The aim is to find the biaxial strain in the (0001) plane at which the band gap of CaMg2Sb2 (P-3m1) reaches 2.052 eV, within 0.010 eV. This is determined with PBE0@PBE calculations in GPAW. Structural relaxation had been carried out beforehand with PBEsol. Runs are available at -1.5, -1, -0.5 and 0 % and at no intermediate or further settings.

At 0 %, the first calculation gives 1.994 eV. With the first run at the edge of the range giving too low a value, the search could only move in one direction. -1 % was therefore used next and gave 2.122 eV. The straight line through the two most recent results crosses the target at about -0.45 %. At -0.5 %, the nearest setting available, the result is 2.057 eV. The result is within the tolerance, which ends the search. In total, three runs were needed.

The table below records each of the runs described above in the sequence in which they were carried out.

| strain (%) | band gap (eV) |
|---|---|
| 0 | 1.994 |
| -1 | 2.122 |
| -0.5 | 2.057 |